Target: a bulk modulus of 52.39 GPa for CaTe (rock salt), within 0.60 GPa. Calculations with PBEsol in GPAW search over share of Te replaced by Se. Only the settings 0, 50, 75 and 100 % are available for runs.

The first run, at 50 %, gives 45.38 GPa. One run cannot tell which way raises the value. A run at 100 % gives 52.35 GPa. That is close enough to 52.39 GPa, within tolerance, so no further run is made.